In this exercise, the strain along [001] under uniaxial stress is varied until the band gap of ZnHg2Te3 (C2) lies within 0.004 eV of 0.242 eV. The band gap is calculated with PBEsol in VASP. The settings that can be run are -0.5, 0, +0.5 and +1 %, and nothing in between.

We start at 0 % and obtain 0.273 eV. Next, to find out which way to move from a value that is too high, we run at +1 %: 0.213 eV.

A straight line through the last two runs reaches the target at about +0.52 %. The nearest available setting is +0.5 %, which gives 0.242 eV. This result lies within the tolerance, and the search ends here.

Below, each run appears in the order it was made.

```
strain (%)  band gap (eV)
0                   0.273
1                   0.213
0.5                 0.242
```